NaYS2 (R-3m): determination of the pressure required for a specified mean nearest-neighbour distance

We require the pressure that brings the mean nearest-neighbour distance of NaYS2 (R-3m) to 2.7549 Å (tolerance 0.0010 Å). Runs were made with Quantum ESPRESSO 7.5 at the PBEsol level. Calculations can only be run at the following settings: 0, 0.5, 1 and 2 GPa.

We began at 0 GPa, which gives 2.7654 Å. With the current result too high, the search moves to 0.5 GPa, because pressure usually brings the atoms closer together. The new value is 2.7580 Å. Moving the right way, but not far enough: the search continued to 2 GPa, giving 2.7377 Å. The target lies between the results at 0.5 GPa and 2 GPa, so the next run was at 1 GPa, between them. It gives 2.7510 Å. No setting meets the tolerance. The target of 2.7549 Å lies between the results for 0.5 GPa and 1 GPa, which are neighbouring settings, but neither is close enough. The nearer is 0.5 GPa, at 2.7580 Å. A straight line between the two results reaches the target at about 0.72 GPa.

All calculations referred to above are set out below in the order performed.

| pressure (GPa) | mean nearest-neighbour distance (Å) |
|---|---|
| 0 | 2.7654 |
| 0.5 | 2.7580 |
| 2 | 2.7377 |
| 1 | 2.7510 |